In this exercise we ask at which strain along [010] under uniaxial stress the band gap of GeSnTeS (Cm) reaches 0.30 eV, within 0.01 eV. We answer it with PBE calculations in Quantum ESPRESSO 7.5. For this exercise, a calculation can be done at -3, -2, -1 and 0 %, but not in between or beyond these values.

We start at −2 %. The result is 0.38 eV. The value is above the target, but a single run does not show the direction. A second run at 0 % gives 0.46 eV. The last step went the wrong way, so we try −3 %, on the other side. This gives 0.30 eV. That is close enough to the target of 0.30 eV, and we can stop.

The table below lists every run described above, in the order in which it was made.

```
strain (%)  band gap (eV)
−2                   0.38
0                    0.46
−3                   0.30
```